At what pressure does SiC (wurtzite) have a volume per atom of 10.07 Å³, within 0.04 Å³? PBEsol runs in ABINIT are used to find out. The available settings are 0, 5, 10 and 20 GPa, and nothing in between can be run.

Run one: 10 GPa, giving 9.90 Å³. Current value: too low. It is known that pressure lowers the volume per atom. Accordingly, 0 GPa comes next and gives 10.32 Å³. From the last two runs, a linear estimate gives roughly 6.0 GPa. 5 GPa is the nearest setting on offer, and it yields 10.10 Å³. This lies within the tolerance. Done in three runs.